Here we search among crystals. There are 14 crystals that contain magnesium to choose from. We want a maximum zone-centre phonon frequency without LO shift of 646.14 cm⁻¹ (within 20.00 cm⁻¹). Each calculation uses UPET 0.3.1 with PET-OMAD-S and covers one candidate.

The table below lists the mean nearest-neighbour distance for each candidate. These values come from earlier calculations.

```
candidate,mean nearest-neighbour distance (Å)
Sr2Mg5Pt5 (Amm2),2.7205
Mg2SnPbS4 (Cmmm),2.7615
MgCdGe2O6 (R3),1.9313
MgCu3 (R-3m),2.5489
Mg3CdTeS3 (P3m1),2.5006
Mg2Zn2Te3Se (Fmm2),2.5682
MgZnAu6 (P4/mmm),2.8429
MgPb3S4 (R-3m),2.8304
Mg4PNCl2 (I-4m2),2.3339
LuMgAlC2 (P-4m2),2.2213
MgZnCu6 (P4/mmm),2.5543
Mg3Sb2 (P-3m1),2.8719
Li2MgIn (Heusler),2.8750
Mg4HfN4 (P-43m),2.1075
```

Among crystals that contain magnesium, a larger mean nearest-neighbour distance mostly goes with a lower maximum zone-centre phonon frequency without LO shift. This guides our choice. We begin with MgCdGe2O6. Its calculated maximum zone-centre phonon frequency without LO shift is 674.99 cm⁻¹. Since the value exceeds the target, the next candidate should have a larger mean nearest-neighbour distance. This is Mg4HfN4, at 2.1075 Å, which yields 674.75 cm⁻¹. Above the target, so the next candidate should have a larger mean nearest-neighbour distance. LuMgAlC2, at 2.2213 Å, gives 643.33 cm⁻¹. So this is the crystal that matches the target of 646.14 cm⁻¹. The search ends.